The task is to find, among 13 indium-doped crystals, a crystal with a change in volume per atom of 2.62 %, within 0.10 %. We calculate the change in volume per atom for one candidate after another, with PBE in VASP. From earlier calculations, the distance to the site's neighbours of each candidate is already known. The values are listed below.

```
candidate  crystal structure                                                               defect  mean distance to neighbours (Å)
MnPt3             Cu3Au type                                           In-doped, cell of 32 atoms                             2.83
Pt4SiGe                 Cmmm                                           In-doped, cell of 24 atoms                             2.67
SiGe3                   P3m1                                           In-doped, cell of 32 atoms                             2.56
CuAu3                 P4/mmm  In-doped, +1.5% biaxial strain in the (001) plane, cell of 32 atoms                             2.90
LiPd3             Cu3Au type                                           In-doped, cell of 32 atoms                             2.80
SiPb                wurtzite                                           In-doped, cell of 36 atoms                             2.63
Si                   diamond                                           In-doped, cell of 32 atoms                             2.55
CdSO4                 Pmn2_1                                           In-doped, cell of 24 atoms                             2.45
WSi2                  I4/mmm                                           In-doped, cell of 27 atoms                             2.72
CoSi                   P2_13                                           In-doped, cell of 32 atoms                             2.65
BaZnSbF               P4/nmm                                           In-doped, cell of 32 atoms                             2.89
VO2                 P4_2/mnm                                           In-doped, cell of 24 atoms                             2.15
HfSiGe2O8               Pmmm                                           In-doped, cell of 36 atoms                             2.14
```

Among indium-doped crystals, a larger distance to the site's neighbours has mostly gone together with a smaller change in volume per atom in earlier results. This helps us decide which candidate to try next. We start the search with In-doped SiPb and obtain -0.70 %. We are below the target, and a crystal with a smaller distance to the site's neighbours comes next: In-doped HfSiGe2O8, at 2.14 Å. Its result is 3.77 %. That lies above the target, so we look for a larger distance to the site's neighbours. The choice is In-doped Si, whose distance to the site's neighbours is 2.55 Å, and the result is 1.82 %. A linear estimate gives a distance to the site's neighbours of about 2.38 Å. Among the remaining candidates, In-doped CdSO4 comes closest at 2.45 Å. It gives 2.52 %. The result lies within the tolerance, which makes this the crystal sought. No further candidates need to be checked.